Screening of crystals of four elements for a target maximum zone-centre phonon frequency without LO shift

Among 14 crystals of four elements, a crystal with a maximum zone-centre phonon frequency without LO shift of 732.68 cm⁻¹ (tolerance 20.00 cm⁻¹) was sought. Each candidate was calculated in turn with PET-OMAD-S in UPET. For all candidates, the mean atomic mass was available beforehand, as listed below.

| candidate | structure | mean atomic mass (u) |
|---|---|---|
| ScTaGe2S6 | Fm-3m | 56.35 |
| AlWCN | P3m1 | 59.21 |
| HgPbSeS | P3m1 | 129.71 |
| HfTiTaN3 | P3m1 | 74.89 |
| Mg2CdWSe6 | Imm2 | 81.87 |
| TaNbW2S8 | Cmmm | 74.83 |
| SrMg2ZnIn | I4mm | 63.29 |
| YAl2Ga3N6 | Cm | 36.34 |
| W2MoSi5Ge | Cm | 75.19 |
| Li2Mg3As2Se | P4/mmm | 39.45 |
| CdSnBiAs | R3m | 128.76 |
| GaInBiAs | Pmm2 | 117.11 |
| TaNbVN3 | Amm2 | 61.14 |
| GaInSbP | Pmm2 | 84.32 |

Earlier results for crystals of four elements showed that those with a higher mean atomic mass mostly had a lower maximum zone-centre phonon frequency without LO shift. This trend was used to choose the next candidate.

1. Li2Mg3As2Se was calculated first. Its maximum zone-centre phonon frequency without LO shift came out at 398.42 cm⁻¹.
2. The value was below the target. YAl2Ga3N6 followed, with a lower mean atomic mass of 36.34 u, and yielded 743.57 cm⁻¹.

This crystal fulfilled the target, 732.68 cm⁻¹, and the search ended after two runs.